To find a crystal among 8 crystals of space group Cm with an effective electron mass of 0.441 mₑ, within 0.009 mₑ, the candidates were calculated one by one with PBEsol+D3(BJ), using GPAW 26.7.0. Relaxation of the crystal structures had been carried out beforehand with r2SCAN+D3(BJ). The table below lists the minimum direct gap of the candidates, as obtained in earlier calculations.

| candidate | minimum direct gap (eV) |
|---|---|
| Al8Te2Se3S3 | 1.170 |
| Ga4Se3S | 1.030 |
| GeSn2Se5S | 0.520 |
| Bi3SbTe4S2 | 0.346 |
| Ga4TeSeS2 | 0.929 |
| GaSb3Te2SeS3 | 0.531 |
| In8Te2Se3S3 | 0.352 |
| Ga8Te2Se3S3 | 0.855 |

The choice was guided by earlier results for crystals of space group Cm, in which a larger minimum direct gap mostly went with a larger effective electron mass. The first candidate was Ga4Se3S, whose effective electron mass came out as 0.140 mₑ. To bring the value up, the search moved to a larger minimum direct gap: Al8Te2Se3S3, with 1.170 eV, gave 0.447 mₑ. This crystal therefore matched the target of 0.441 mₑ, and the search was complete after two runs.